We ask at which biaxial strain in the (001) plane the minimum direct gap of Ti2GaTlS6 (Pmm2) reaches 0.56 eV, within 0.03 eV, and answer this with SCAN calculations in VASP. The crystal structures entering these calculations had been relaxed with PBEsol in a prior step. It should be kept in mind that the calculations were restricted to -1.6, -0.8, 0, +0.8 and +1.6 %.

At 0 %, the initial run returns 0.71 eV. This is too high, and a single run does not show which way to go, so a second run is made at −1.6 %. It gives 1.10 eV. The last two runs, joined by a straight line, point to roughly +0.62 %. At +0.8 %, the closest setting available, the value is 0.62 eV. The value approached the target but did not reach it. Moving on to +1.6 %, the result is 0.55 eV. With the result now inside the tolerance, the search ends. It required four runs in all. Between the calculated points, exactly 0.56 eV corresponds to roughly +1.486 %.